### On the dependence of the volume per atom of SrCaTa2O6 (Imm2) on biaxial strain in the (001) plane

For SrCaTa2O6 (Imm2), we seek the biaxial strain in the (001) plane that brings the volume per atom to 12.606 Å³, allowing a deviation of 0.030 Å³. The values come from VASP 6.6.1 calculations with r2SCAN. Calculations are available at -3.6, -2.4, -1.2 and 0 % and at no other settings.

The search opens with a run at 0 %, which gives 12.771 Å³.
With the current result too high, the next step follows from the fact that stretching a crystal usually gives it more volume. That step is -1.2 %, and its value is 12.598 Å³.
This lies within the tolerance of the target, and the search ends after two runs.